The question here is at which pressure the lattice parameter b of SnO (Cmce) reaches 5.167 Å, within 0.020 Å. Calculations with rev-vdW-DF2 in VASP are used to answer it. The available settings are limited to 0, 2, 4 and 6 GPa, and no runs are possible between or beyond them.

We start at 6 GPa, which gives 4.706 Å. The value so far is too low. Since pressure usually shortens the lattice parameters, the next run moves to 4 GPa, which gives 4.832 Å.

The straight line through the last two points crosses the target at about −1.3 GPa. Running at 0 GPa, the closest available setting, gives 5.156 Å. The value falls within the tolerance of the target, which completes the search in three runs.